Suppose we need the uniaxial stress of TiTaAl2 (C2/m) to be -0.5 GPa, within 0.1 GPa. We find the strain along [010] under uniaxial stress that achieves this by calculating with MACE-MPA-0 in MACE at one setting after another. Keep in mind that the search is limited to the settings -1.5, -0.75, +0.75 and +1.5 %, because runs can only be carried out at these.

To start, we try +1.5 %, which gives 1.1 GPa. The result so far is too high. Since more stretching needs more tensile stress, the next setting should lie on the side that corrects this, so we ran -0.75 %, which gave -0.5 GPa. The value is within the tolerance, which completes the search after two runs.